Which of 16 crystals that contain silicon has a minimum direct gap of 7.4 eV, within 0.3 eV? The minimum direct gap is calculated for one candidate at a time with G0W0@PBEsol in VASP. All calculations start from structures that had been relaxed with r2SCAN.

The table below gives the known mean atomic mass of every candidate.

```json
[
  {"candidate": "Si11Ge", "structure": "Cm", "mean atomic mass (u)": 31.80},
  {"candidate": "ZrSi3Ge2N8", "structure": "Cc", "mean atomic mass (u)": 30.91},
  {"candidate": "SiGe5", "structure": "P3m1", "mean atomic mass (u)": 65.21},
  {"candidate": "HfSi2O6", "structure": "C2", "mean atomic mass (u)": 36.74},
  {"candidate": "SiGe", "structure": "C2/c", "mean atomic mass (u)": 50.36},
  {"candidate": "Si5Ge", "structure": "P-3m1", "mean atomic mass (u)": 35.51},
  {"candidate": "TiSiO4", "structure": "Cmmm", "mean atomic mass (u)": 23.32},
  {"candidate": "TiSi2O6", "structure": "C2", "mean atomic mass (u)": 22.23},
  {"candidate": "Si3Ge", "structure": "Cmcm", "mean atomic mass (u)": 39.22},
  {"candidate": "Si7Ge", "structure": "Cm", "mean atomic mass (u)": 33.65},
  {"candidate": "FeSi", "structure": "P2_13", "mean atomic mass (u)": 41.97},
  {"candidate": "SiGe", "structure": "Ama2", "mean atomic mass (u)": 50.36},
  {"candidate": "SiS2", "structure": "C222_1", "mean atomic mass (u)": 30.74},
  {"candidate": "HfSi3Ge2N8", "structure": "Cc", "mean atomic mass (u)": 37.15},
  {"candidate": "Si3GeO8", "structure": "C2/m", "mean atomic mass (u)": 23.74},
  {"candidate": "SiO2", "structure": "C222_1", "mean atomic mass (u)": 20.03}
]
```

Within crystals that contain silicon, the minimum direct gap is mostly smaller where the mean atomic mass is higher. Earlier results show this trend. It guides which candidate comes next.

The first run is for Si7Ge. Its minimum direct gap is 1.3 eV. Too low. TiSi2O6 is chosen next for its lower mean atomic mass of 22.23 u. The result is 7.4 eV. The search ends with this crystal, after two runs. Its result is within the tolerance.